At which biaxial strain in the (001) plane does the volume per atom of LaSO (Cmce) come to 18.834 Å³, within 0.030 Å³? Runs with PET-OMAD-S in UPET were made to find out. Runs were possible only at the following settings: -2.25, -1.5, -0.75 and 0 %.

The search began at -2.25 %, which gave 18.766 Å³. The next setting, -1.5 %, was chosen on the side indicated by the fact that stretching a crystal usually gives it more volume, as the value so far was too low. It gave 18.926 Å³. The search stopped here with no setting inside the tolerance. The target, 18.834 Å³, lay between the results of the adjacent settings -2.25 % and -1.5 %, and neither was within the tolerance. Of the two, -2.25 % was closer, with 18.766 Å³. A straight line between the results met the target at about -1.93 %.